### Finding a crystal with a wanted maximum atomic spin moment among crystals of space group Pnma

We calculate the maximum atomic spin moment of 11 crystals of space group Pnma with PBE+U in VASP 6.6.1, one candidate at a time, until one comes within 0.2 μB of 1.9 μB. From earlier calculations, the volume per atom of every candidate is already known:

```
candidate,volume per atom (Å³)
GdCo2Sn4,20.2
CaNiSnO4,13.5
GdGaPt,20.3
Eu2YCo,30.7
CrCuSiO4,10.8
NiCuAgO2,12.8
CrTlAgO3,14.3
GaNiBO4,9.3
SrMn2O4,11.9
GdRhB2,12.9
EuMgGe,25.4
```

The search draws on a trend seen in earlier results for crystals of space group Pnma: a larger volume per atom mostly comes with a larger maximum atomic spin moment.

First up is SrMn2O4. The calculation gives a maximum atomic spin moment of 4.0 μB. We need to come down, so we try GaNiBO4, whose volume per atom of 9.3 Å³ is smaller. The calculation gives 1.8 μB. Since the value is within the tolerance, this is the crystal the search was meant to find.